I was looking for one among 11 crystals with the cubic Laves structure with an elastic constant C44 of 48.84 GPa, to within 2.00 GPa. Each candidate was calculated in turn in SevenNet 0.13.0 using SevenNet-0. Earlier calculations had given the mean nearest-neighbour distance for every candidate, listed below.

```
candidate  mean nearest-neighbour distance (Å)
KPb2                                     3.594
ZrMn2                                    2.630
KP2                                      2.885
ZrZn2                                    2.772
Co2Mo                                    2.486
HfZn2                                    2.751
GdCd2                                    3.145
NaAs2                                    3.048
TaFe2                                    2.537
LaAl2                                    3.045
ThNi2                                    2.734
```

Among crystals with the cubic Laves structure, earlier results showed mean nearest-neighbour distance and elastic constant C44 mostly moving in opposite directions: a larger mean nearest-neighbour distance usually meant a lower elastic constant C44. This guided the choice.

The first candidate was LaAl2, and its elastic constant C44 came out as 12.00 GPa. The result was below the target, so the next candidate needed a smaller mean nearest-neighbour distance. I chose Co2Mo (2.486 Å), which gave 76.78 GPa. Joining the last two results with a straight line gave about 2.727 Å for the mean nearest-neighbour distance needed. I picked ThNi2 (2.734 Å), the nearest one left, and got 13.32 GPa. A straight line through the last two results put the target at a mean nearest-neighbour distance of about 2.595 Å. Of the crystals left, ZrMn2 came nearest (2.630 Å), and it gave 13.54 GPa. The result fell short, so the next pick was TaFe2, which has a smaller mean nearest-neighbour distance (2.537 Å). That gave 49.63 GPa. With this crystal inside the tolerance, the search was complete after five runs.